This section follows a search for the pressure that brings the minimum optical phonon frequency of ZnHgTeS (R3m) to 29.1 cm⁻¹, with a tolerance of 0.5 cm⁻¹, based on r2SCAN runs in GPAW. Runs are available at 0, 2, 4, 6 and 8 GPa and at no other settings, which means the setting in question can only be one of these.

The first run, at 6 GPa, gives 24.5 cm⁻¹. As the result is too low and the direction of change is not yet known, the next run is placed at 4 GPa, which yields 27.2 cm⁻¹. A linear estimate from the last two results places the target near 2.6 GPa. The closest setting available is 2 GPa, where the value is 29.2 cm⁻¹. Since the value is within the tolerance, the search ends at this run, having used three runs in total.